The aim here is to find the shear strain between [110] and [001] that gives FeO (rock salt) a Fermi velocity of 3.111 ×10⁵ m/s, within 0.005 ×10⁵ m/s. I ran the calculations with PBE in Quantum ESPRESSO. Runs can be done at 0, +1.12, +2.25 and +3.38 % and at no other setting.

At +2.25 %, the first run gave 3.057 ×10⁵ m/s.

The result lies below the target, but one run says nothing about the direction, so I added a run at 0 %. That gave 3.111 ×10⁵ m/s.

So 0 % is the setting I was looking for: it gives 3.111 ×10⁵ m/s. The search ended after two runs.